**Which of the crystals that contain molybdenum has the wanted transverse speed of sound**

The task is to find, among 13 crystals that contain molybdenum, a crystal whose transverse speed of sound is 3.17 km/s to within 0.10 km/s. The transverse speed of sound is computed with PBEsol in the unnamed code, one crystal after another. From earlier calculations we have the following values of volume per atom for the candidates.

| candidate | structure | volume per atom (Å³) |
|---|---|---|
| Ta2Mo2CN | I-4m2 | 12.563 |
| TiMo3 | Cmmm | 15.357 |
| TaMoSi | P-62m | 15.037 |
| NbPtMo2 | P4_2/mmc | 15.751 |
| TiMo | Cmmm | 15.397 |
| ThMoB4 | Cmmm | 11.116 |
| V3MoN4 | P-6m2 | 8.739 |
| MoSn2 | P6_222 | 19.124 |
| ZrNbMoC2 | R3m | 12.954 |
| TiVMo2N4 | P3m1 | 9.399 |
| TaNbMoP3 | P-6 | 15.044 |
| NbWMo2 | P2/m | 15.884 |
| TaW2Mo | F-43m | 15.975 |

What we know from crystals that contain molybdenum is that a larger volume per atom tends to come with a lower transverse speed of sound. The choice of candidates follows from this.

1. Starting with ThMoB4, we find a transverse speed of sound of 4.62 km/s.
2. The value exceeds the target, so TaMoSi, with a larger volume per atom of 15.037 Å³, comes next and gives 3.40 km/s.
3. A linear estimate from the last two points suggests a volume per atom near 15.776 Å³. The closest remaining candidate is NbPtMo2, at 15.751 Å³, which gives 2.76 km/s.
4. A straight line through the last two results puts the target at a volume per atom of about 15.294 Å³. Of the crystals left, TiMo3 comes nearest (15.357 Å³), and it gives 3.21 km/s.

We have found the crystal we were looking for, after four runs.